To find which of 9 films that contain molybdenum reaches a surface energy of 2.22 J/m² within 0.05 J/m², the candidates are calculated in turn with PBEsol in VASP. The following table gives the mean nearest-neighbour distance of the candidates, as obtained in earlier calculations.

```
candidate,crystal structure,film,mean nearest-neighbour distance (Å)
MoB(110),I4_1/amd,4.4 Å,2.019
W4Mo(100),C2/m,6.4 Å,2.607
WMoSi4(100),C2/m,15.6 Å,2.562
W2MoSi6(100),C2/m,3.9 Å,2.439
CrMoSi2(001),P2_1,9.4 Å,2.390
Ti2MoSi6(001),C222,19.4 Å,2.538
W2Mo(001),Fmmm,20.0 Å,2.691
Ti2Mo2CN(100),Imm2,8.4 Å,2.018
NbW2Mo(010),Cmm2,9.0 Å,2.692
```

The choice of candidates is guided by earlier results for films that contain molybdenum: there, a larger mean nearest-neighbour distance mostly comes with a higher surface energy.

The first candidate is MoB(110), with a calculated surface energy of 3.05 J/m². To bring the value down, the next candidate should have a smaller mean nearest-neighbour distance. The choice is Ti2Mo2CN(100), at 2.018 Å, which gives 2.20 J/m². This crystal is the one that was looked for, so the search ends here.